**Crystals that contain oxygen: looking for a chosen effective hole mass**

Here the task is to find, among 12 crystals that contain oxygen, a crystal whose effective hole mass is 1.78 mₑ, with a tolerance of 0.10 mₑ. Each candidate is calculated separately with TPSS, running VASP. I should add that the structures themselves were relaxed earlier with PBEsol, not with the method used for these values.

I start from the minimum direct gap of the candidates, which is known from earlier calculations:

```
candidate,minimum direct gap (eV)
HfSi2SnO8 (Pm),2.5
Li2NbBiO6 (R-3),1.9
Si2GeSnO8 (Pm),2.5
Sr2VAlO6 (Fm-3m),1.4
Mg2SiGeO6 (Cm),3.6
LiNb2HO6 (R3),3.3
LuPO4 (P6_222),5.6
Li2TaSbO6 (R3),3.7
Si2SnPbO8 (Pm),1.0
AgSbO2 (C2/m),1.9
MgMoO4 (I4_1/amd),3.8
Al3InO6 (R3),3.9
```

I rely on a pattern seen earlier for crystals that contain oxygen: those with a larger minimum direct gap mostly show a larger effective hole mass.

I start with HfSi2SnO8, whose effective hole mass comes out at 1.67 mₑ.

Too low, then. I move to LiNb2HO6, whose minimum direct gap is larger at 3.3 eV, and get 1.72 mₑ.

That meets the target 1.78 mₑ within the tolerance, so the search ends with this crystal.